**Minimum direct gap of RuO4 (C2/c) as a function of pressure**

Target for RuO4 (C2/c): minimum direct gap of 3.78 eV, tolerance 0.02 eV. The setting varied is pressure. Calculations use HSE06@PBE in GPAW. Structures were relaxed beforehand with r2SCAN+D3(BJ). Runs are possible only at 0, 2, 4, 6 and 8 GPa.

First run at 6 GPa gives 3.49 eV.

Below target. One run does not show which way to go, so 2 GPa is tried next: 3.66 eV.

Straight-line estimate: -0.8 GPa. Next run at 0 GPa, the nearest available, returns 3.77 eV.

This is within tolerance of the target, so the search ends.